For Nb8AsP7 (C2), the volume per atom depends on the strain along [100] under uniaxial stress. Using PBE in Quantum ESPRESSO 7.5, we search for the strain along [100] under uniaxial stress that gives 16.272 Å³, within 0.009 Å³. Consider only 0, +0.5, +1 and +1.5 %, since runs at any other setting are not possible here.

Start with +0.5 %. The result is 16.243 Å³.

The current result is too low. It is known that stretching a crystal usually gives it more volume. The search therefore moves to +1.5 %, which gives 16.335 Å³.

The line through the two most recent results meets the target at roughly +0.82 %. Rounded to an available setting, this is +1 %, giving 16.289 Å³.

The settings +0.5 % and +1 % are neighbours, and the target 16.272 Å³ lies between their results, but neither result is within the tolerance. The closer of the two is +1 %, with 16.289 Å³. Linear interpolation between the two results reaches the target at about +0.82 %.